Worked exercise: using PET-OMAD-S in UPET 0.3.1, determine the pressure for which the linear thermal expansion coefficient at 300 K of CaMg2Bi2 (P-3m1) equals 12.23 ×10⁻⁶/K to within 0.10 ×10⁻⁶/K. Only the settings 0, 1, 2 and 4 GPa can be computed. Intermediate values are not available.

The first run, at 1 GPa, gives 16.06 ×10⁻⁶/K. The value is above the target. One run alone does not show the direction to move in, so we try 2 GPa next and obtain 12.20 ×10⁻⁶/K. This is within the tolerance, so the search stops here. To hit 12.23 ×10⁻⁶/K exactly, interpolation between the runs points to a setting of about 1.99 GPa.